At what pressure does the volume per atom of Li4ZnCd3As4 (P-43m) reach 19.531 Å³, within 0.100 Å³? Calculations with PBE in VASP answer the question. Runs were possible at a fixed set of values, namely 0, 2, 4 and 6 GPa.

We start at 6 GPa. The result is 18.403 Å³. A known effect guides the next step: pressure lowers the volume per atom. The value so far is too low. So the search moves to 2 GPa. That run gives 19.566 Å³. This result is close enough to the target of 19.531 Å³. The search is over after two runs.